# Which of the crystals that contain aluminium has the wanted mean nearest-neighbour distance

This search runs through 11 crystals that contain aluminium, one calculation at a time, until one has a mean nearest-neighbour distance of 1.908 Å, within 0.040 Å. All calculations use AM05 in VASP. To guide the choice, the table below gives the mean atomic mass of each candidate, which is known in advance.

| candidate | mean atomic mass (u) |
|---|---|
| TiAlNiRu (P4mm) | 58.65 |
| AlCoAgPt (F-43m) | 97.22 |
| ZrAlGa2 (Heusler) | 64.41 |
| Al2InSb2As (P3m1) | 81.20 |
| Al4Ni3Cu2Pt (P3m1) | 60.62 |
| Al2GaInN4 (Cm) | 36.82 |
| Al2Ga2InP5 (Imm2) | 46.31 |
| Sr2TaAlO6 (Fm-3m) | 47.92 |
| AlGaO3 (Cm) | 28.94 |
| AlGaAu2S4 (I-4) | 77.36 |
| AlIn3Se4 (Pm-3m) | 85.92 |

The choice of candidates is guided by what earlier results show for crystals that contain aluminium: a higher mean atomic mass usually comes with a larger mean nearest-neighbour distance.

The first candidate is Al4Ni3Cu2Pt, whose mean nearest-neighbour distance comes out at 2.388 Å. This is too high, so the next candidate should have a lower mean atomic mass: AlGaO3, with 28.94 u. It gives 1.827 Å. Following a straight line through the latest pair of results gives a mean atomic mass of about 33.51 u. At 36.82 u, Al2GaInN4 is the closest candidate left, and it gives 1.928 Å. The target of 1.908 Å has now been reached closely enough, and this crystal ends the search after three runs.